## Screening crystals that contain cobalt by density

Among 11 crystals that contain cobalt, the aim is one with a density of 5.53 g/cm³, within 0.20 g/cm³. Candidates are calculated one after another with r2SCAN in VASP 6.6.1.

The table gives the known mean atomic mass of each candidate.

```json
[
  {"candidate": "CoNi2RuSi8", "structure": "Cmmm", "mean atomic mass (u)": 41.84},
  {"candidate": "InCo4Bi", "structure": "P-6m2", "mean atomic mass (u)": 93.26},
  {"candidate": "AlGaCo2", "structure": "Heusler", "mean atomic mass (u)": 53.64},
  {"candidate": "Al8Co2NiPt", "structure": "P422", "mean atomic mass (u)": 48.96},
  {"candidate": "Ti3Co4", "structure": "I4/mmm", "mean atomic mass (u)": 54.19},
  {"candidate": "CoNi2PtSi4", "structure": "Pm", "mean atomic mass (u)": 60.47},
  {"candidate": "In2Co", "structure": "P4/mmm", "mean atomic mass (u)": 96.19},
  {"candidate": "MnCoNiPd", "structure": "Pmm2", "mean atomic mass (u)": 69.75},
  {"candidate": "Co2NiPt12", "structure": "I4/m", "mean atomic mass (u)": 167.83},
  {"candidate": "CoAsS", "structure": "Pmn2_1", "mean atomic mass (u)": 55.30},
  {"candidate": "CoAg", "structure": "WC type", "mean atomic mass (u)": 83.40}
]
```

The choice of candidates rests on earlier results for crystals that contain cobalt: those with a higher mean atomic mass mostly have a higher density. First candidate: Ti3Co4, giving 6.79 g/cm³. Since the value is too high, the next choice is Al8Co2NiPt, whose mean atomic mass is lower at 48.96 u. The result is 5.65 g/cm³. This crystal is the one being sought, so the search ends after two runs.